The target is a volume per atom of 16.348 Å³ for Ag3Pd3Sn2 (Pmm2), within 0.020 Å³. We calculate with PBEsol in VASP 6.6.1 to locate the biaxial strain in the (100) plane that gives it. Runs are available at -2.4, -1.6, -0.8 and 0 % and at no other setting.

Our first run uses 0 % and returns 16.746 Å³. With the value too high, the study turns to the side that the physics favours, because stretching a crystal usually gives it more volume. It runs −0.8 % and obtains 16.616 Å³. A straight line through the two latest points meets the target near −2.45 %. At −2.4 %, the closest available setting, we obtain 16.349 Å³. With this the search reaches 16.348 Å³ within the tolerance and stops.

All runs described so far appear below, listed in the order of execution.

```
strain (%)  volume per atom (Å³)
0                         16.746
−0.8                      16.616
−2.4                      16.349
```